The aim is to find the biaxial strain in the (11-20) plane at which GaN (wurtzite) has a phonon-limited electron mobility at 300 K of 1765.4 cm²/(V s), to within 20.0 cm²/(V s). I use PBEsol in Quantum ESPRESSO. The mobility also draws on other calculations: HSE06 bands from VASP, and GGA electron–phonon couplings from Quantum ESPRESSO. Available settings: -1.6, -0.8, 0, +0.8 and +1.6 %. Calculations at other settings are not possible.

The first run, at -1.6 %, gives 1419.3 cm²/(V s).

My first run used the setting at one end of the range, and its result came out too low. That leaves only settings on one side, so I ran 0 % next, which gives 1619.9 cm²/(V s).

Drawing a straight line through the last two results puts the target near +1.16 %. At +0.8 %, the nearest setting, I obtain 1683.2 cm²/(V s).

A linear estimate from the two latest runs gives about +1.84 %. The closest setting I can use is +1.6 %. It gives 1763.9 cm²/(V s).

It matches the target of 1765.4 cm²/(V s) within the tolerance. Search complete.